**Finding the share of Ti replaced by V that gives TiSi2 (Fddd) a target lattice parameter a**

At which share of Ti replaced by V does the lattice parameter a of TiSi2 (Fddd) reach 4.7676 Å, within 0.0030 Å? Calculations with MACE-MPA-0 in MACE answer this. Calculations are available only at the following settings: 0, 8.33, 12.5 and 25 %.

The search begins at 12.5 %, with a result of 4.7361 Å. The result falls short of the target. A second run at 0 %, needed to find the direction, yields 4.7693 Å. Here the result meets the tolerance, and the search ends. Between the runs, an interpolation places 4.7676 Å at about 0.64 %.